The task: find the strain along [010] under uniaxial stress at which Nb3AlAgMo3 (Pmm2) has a volume per atom of 16.22 Å³, within 0.01 Å³. We calculate with PBEsol in GPAW. The answer has to come from a fixed set of settings, because runs are possible only at -1.2, 0, +1.2 and +2.4 %.

A first calculation at 0 % gives 16.12 Å³.
The last value is too low, and stretching a crystal usually gives it more volume. So we step to +2.4 %, where the calculation returns 16.33 Å³.
The last two runs, joined by a straight line, put the target at about +1.1 %. We take +1.2 % as the nearest setting and find 16.22 Å³.
This result meets the target within the tolerance, and the search ends.

The following table gathers each of these runs in the sequence we performed them.

| strain (%) | volume per atom (Å³) |
|---|---|
| 0 | 16.12 |
| 2.4 | 16.33 |
| 1.2 | 16.22 |